The question is what strain along [0001] under uniaxial stress brings the mean nearest-neighbour distance of CoNi4Si10 (R-3m) to 2.2911 Å, give or take 0.0010 Å. It is settled by PBEsol calculations in VASP. No setting other than -2.25, -1.5, -0.75 and 0 % can be run.

At 0 %, the first calculation gives 2.3034 Å. The value so far is too high. Since stretching a crystal usually moves its atoms apart, the next setting is -1.5 %, on the side this points to. It gives 2.2907 Å. The result is within the tolerance. The search is complete after two runs. Between the runs, an interpolation puts exactly 2.2911 Å at about -1.453 %.